We looked among 8 crystals that contain titanium for one whose maximum atomic spin moment came to 3.83 μB, within 0.10 μB, calculating one candidate after another with PBEsol in SIESTA. The atomic positions and cells came from an earlier relaxation with LDA.

Previous calculations supplied the starting point, namely the density of states near the Fermi level of each candidate, listed here.

| candidate | DOS within 0.2 eV of the Fermi level (states/eV per atom) |
|---|---|
| TiMnIn2O6 (P-6m2) | 0.328 |
| TiVO4 (Cmmm) | 0.440 |
| TiIn2FeO6 (P-6m2) | 0.293 |
| TiFeNi4Pt2 (Pmmm) | 0.568 |
| TiNbO4 (P-4m2) | 0.704 |
| Ti2Sn2Pb3C3 (R3m) | 0.609 |
| TiIn2CoO6 (P-6m2) | 0.340 |
| HfTiNbO6 (P3m1) | 0.417 |

Earlier results for crystals that contain titanium showed that those with a higher density of states near the Fermi level mostly had a smaller maximum atomic spin moment, and this guided the choice.

First came HfTiNbO6, and its maximum atomic spin moment turned out to be 0.49 μB. The result fell short, so a crystal with a lower density of states near the Fermi level came next. TiIn2FeO6, at 0.293 states/eV per atom, gave 3.79 μB. That was close enough to 3.83 μB, so this crystal was the one the search had been looking for. It took two runs.